Here is the search for a minimum direct gap of 0.69 eV, within 0.09 eV, among 12 crystals of space group P3m1 that contain nitrogen. The minimum direct gap was calculated for one candidate at a time, with LDA in SIESTA 5.4.2.

The candidates' volumes per atom, from calculations done earlier, are set out in this table:

| candidate | volume per atom (Å³) |
|---|---|
| In3BN4 | 12.992 |
| GaB2N3 | 7.505 |
| YAl5N6 | 11.279 |
| ScAl5N6 | 10.803 |
| Al5InN6 | 11.006 |
| ScAlInN3 | 10.519 |
| InBN2 | 10.230 |
| AlGa5N6 | 11.017 |
| MgGeN2 | 11.896 |
| Ga2InN3 | 12.506 |
| Al2Ga3InN6 | 11.492 |
| ScIn3N4 | 14.957 |

Within crystals of space group P3m1 that contain nitrogen, earlier results point to a smaller minimum direct gap for those with a larger volume per atom in most cases, so I used that as a guide.

1. The first candidate was Al5InN6, with a minimum direct gap of 1.73 eV.
2. Being above the target, this pointed towards a larger volume per atom, so I took In3BN4 next, with a volume per atom of 12.992 Å³, and got 0.30 eV.
3. Going by a straight line through the last two results, the target should lie at a volume per atom near 12.450 Å³. I chose Ga2InN3 (12.506 Å³), the closest of those not yet tried, and got 0.64 eV.

With 0.64 eV, Ga2InN3 is within range of 0.69 eV, which ended the search after three runs.